We look for a density of 6.08 g/cm³, within 0.07 g/cm³, among 14 crystals that contain tin. One crystal is calculated at a time. The method is PBE+D3(BJ), and the program is VASP 6.6.1.

For every candidate, the mean atomic mass is already available. The list follows.

| candidate | structure | mean atomic mass (u) |
|---|---|---|
| HfSnP2Br2 | Pm | 86.49 |
| W2Sn2Se7S | P3m1 | 99.16 |
| ZrTiSn2Se8 | P2/m | 84.02 |
| Zr2Hf2SnS10 | P-3m1 | 65.25 |
| TaSnSe2S2 | P3m1 | 86.95 |
| Zr2VSnSe8 | P-3m1 | 81.99 |
| HgSnSe2 | P-6m2 | 119.31 |
| HfSnTe2S2 | P2/m | 102.75 |
| VSn2Se6 | P-3m1 | 84.69 |
| ZnSnPbS4 | R3m | 74.22 |
| SiSn3Te8 | P-3m1 | 117.08 |
| NbPtSnS6 | Cm | 66.56 |
| Hf2TiSnS8 | Cm | 65.00 |
| MgSn3O4 | Cm | 55.55 |

The choice of candidate relies on earlier results for crystals that contain tin. In those results, the density is mostly higher where the mean atomic mass is higher. The first crystal tried is NbPtSnS6, with a density of 5.57 g/cm³. This is too low. So a crystal with a higher mean atomic mass is next: Zr2VSnSe8, with 81.99 u. It gives 5.85 g/cm³. From a straight line through the last two results, the mean atomic mass should be about 94.66 u. W2Sn2Se7S, with 99.16 u, is the nearest one left. It gives 7.55 g/cm³. A linear estimate from the last two results points to a mean atomic mass near 84.31 u. The closest remaining candidate is ZrTiSn2Se8 (84.02 u). Its result is 5.74 g/cm³. The linear estimate for the mean atomic mass is about 86.86 u. Of the remaining crystals, TaSnSe2S2 is closest, at 86.95 u. The value is 6.71 g/cm³. The result is above the target. The next candidate should have a lower mean atomic mass. That is VSn2Se6, at 84.69 u, which gives 6.01 g/cm³. This crystal is the one that was searched for.